### GeC (zinc blende): volume per atom as controlled by biaxial strain in the (110) plane

Target: a volume per atom of 11.86 Å³ ± 0.02 Å³ for GeC (zinc blende). The setting varied is biaxial strain in the (110) plane, and each run is a WC calculation in SIESTA. The available settings are limited to -2.25, -1.5, -0.75 and 0 %.

The first run, at 0 %, gives 12.16 Å³. The value so far is too high. Since stretching a crystal usually gives it more volume, the next run used -0.75 %, which gave 12.01 Å³. The last two runs, joined by a straight line, point to about -1.50 %. Taking the nearest available setting, -1.5 %, gives 11.86 Å³. The value is accepted, being within the tolerance, and the search ends.